Adjusting the biaxial strain in the (0001) plane to set the in-plane stress of ZnGeN2 (R-3m)

Using PET-OMat-S in UPET 0.3.1, we look for the biaxial strain in the (0001) plane that gives ZnGeN2 (R-3m) an in-plane stress of -13.03 GPa, within 1.00 GPa. Only a discrete set of settings can be examined here, namely -2.4, -1.2, +1.2 and +2.4 %.

We begin at +2.4 % and obtain 10.45 GPa. The value so far is too high. Since more stretching needs more tensile stress, the next setting lies on the side that corrects this, and it is +1.2 %. It gives 5.52 GPa. The last two runs, joined by a straight line, point to roughly -3.3 %. At -2.4 %, the nearest available setting, the result is -13.34 GPa. That is within the tolerance, and the search stops here.